Among 15 crystals that contain niobium, we look for one with a formation energy of -2.085 eV/atom, within 0.090 eV/atom. Each candidate is calculated in turn with PBE in Quantum ESPRESSO. The candidates and their mean nearest-neighbour distances, as found in earlier calculations, are these:

```
candidate  structure  mean nearest-neighbour distance (Å)
KNaNbSbO6      F-43m                                2.158
TaNb3N4         Cmmm                                2.196
NbRuPb2O6       I4/m                                2.146
Ta2Nb3P5        R-3m                                2.523
KLiTaNbO6         C2                                2.045
NbWSi          P-62m                                2.573
SrSc2NbO6        R32                                2.014
Ta2NbN3       Pmc2_1                                2.086
NbAlN2          P3m1                                1.955
Nb2V2CN3          Cm                                2.056
Ba2NbRuO6      Fm-3m                                2.194
HfNbSiC          R3m                                2.357
KNaTaNbO6      F-43m                                2.166
TaNbBi2         Imm2                                2.885
Li2NbSbO6         R3                                1.993
```

Among crystals that contain niobium, a larger mean nearest-neighbour distance has mostly gone with a higher formation energy in earlier results, and the search uses this. Starting with Nb2V2CN3, we obtain a formation energy of -0.898 eV/atom. The last value is too high. A smaller mean nearest-neighbour distance points to Li2NbSbO6, at 1.993 Å, which gives -2.084 eV/atom. Li2NbSbO6 meets the target with -2.084 eV/atom, after two runs.